## Searching among crystals that contain arsenic for a chosen minimum direct gap

The task is to pick out, from 13 crystals that contain arsenic, one that has a minimum direct gap of 0.339 eV within 0.070 eV. We calculate the minimum direct gap for a single candidate at a time with PBE, run in VASP. The table below gives the mean atomic mass of each candidate, a value we already know before the search begins.

| candidate | structure | mean atomic mass (u) |
|---|---|---|
| NaMgAs | P6_3/mmc | 40.7 |
| B4Sb2AsP | Pm | 49.1 |
| Zn3As2O8 | C2/c | 36.5 |
| Ga6SbAs4P | R3 | 72.6 |
| Al3GaInAs5 | R3m | 64.0 |
| KNaMg2As2 | P4mm | 43.4 |
| Ca2Li2AsP | Pmm2 | 33.3 |
| AlGa4Sb3AsP | Cm | 77.7 |
| InAg2AsO4 | I-42m | 58.7 |
| Li2Pd4BiAsO8 | P4mm | 53.2 |
| Ca6AsPCl6 | P4/mmm | 39.9 |
| Ga4SbAsP2 | P-42m | 67.2 |
| Al5GaInAs7 | Cm | 60.3 |

For crystals that contain arsenic, earlier results suggest that a higher mean atomic mass usually goes together with a smaller minimum direct gap. This gives us a useful hint about which candidate to try next.

A first calculation for InAg2AsO4 gives 1.503 eV. This is too high, so we next try a crystal with a higher mean atomic mass: AlGa4Sb3AsP, whose mean atomic mass is 77.7 u. It gives 0.176 eV. A linear estimate from the last two results gives a mean atomic mass of about 75.4 u. The closest remaining candidate is Ga6SbAs4P, at 72.6 u. The result is 0.147 eV. With Ga6SbAs4P, the value went the wrong way, so the mean atomic mass cannot be the only thing that counts. The search goes on. Since the result is too low, the next candidate should have a lower mean atomic mass. Ga4SbAsP2, at 67.2 u, gives 0.167 eV. To bring the value up toward the target, we pick a crystal with a lower mean atomic mass, namely Al3GaInAs5 with 64.0 u. It yields 0.333 eV. So this is the crystal we were looking for, with a result close enough to 0.339 eV. The search took five runs.